# Solution: choosing the pressure that gives Co2PdRuSi8 (P4/mmm) its wanted density

The task is to find the pressure at which Co2PdRuSi8 (P4/mmm) has a density of 5.368 g/cm³, within 0.010 g/cm³. The runs use PBE in VASP. Results can be obtained for 0, 2, 4 and 8 GPa, and for no other settings.

At 4 GPa, the first run gives 5.496 g/cm³. Next step: 0 GPa, chosen because the value is too high and pressure raises the density. This run gives 5.362 g/cm³. Since this lies within the tolerance of the target value, no further runs are needed.